Screening crystals of space group Cm by band gap

The task is to find which of 10 crystals of space group Cm has a band gap of 1.29 eV, within 0.09 eV. The band gap is calculated for one candidate at a time with PW91 in FLEUR. We did not relax the structures with the same method: that step was done with PBE.

We already have the mean atomic mass for all candidates, as listed here.

```
candidate    mean atomic mass (u)
ScAl2GaN4                    28.1
AlBP2                        24.9
Ta5NbN6                      90.1
Ni2PI                        68.8
ScAl2InN4                    33.7
Mg2Cd2TeSe3                  79.7
Ca2Mg4Bi3Sb                  92.6
Li2TiCu2S4                   35.2
Sc2AlInN4                    36.0
NiAgAuPd                    117.5
```

The search is guided by a trend seen in earlier results for crystals of space group Cm. Those with a higher mean atomic mass mostly have a smaller band gap. The first candidate is Ni2PI, and its band gap comes out as 0.00 eV. The target lies above this result, so the search continues with AlBP2, which has a lower mean atomic mass of 24.9 u. It yields 1.25 eV. This is the crystal the search was looking for.